## Adjusting pressure to reach a target volume per atom for ZrRuSi (P-62m)

To identify the pressure giving a volume per atom of 15.155 Å³ (tolerance 0.040 Å³) for ZrRuSi (P-62m), we performed PBEsol calculations in GPAW 26.7.0 at several settings. Runs are available at 0, 3, 6 and 12 GPa and at no other settings.

At 0 GPa, the calculated value is 15.584 Å³. The value obtained so far is too high. Since pressure lowers the volume per atom, the next run was made at 6 GPa, which gives 15.162 Å³. This lies within the tolerance, and the search ends here.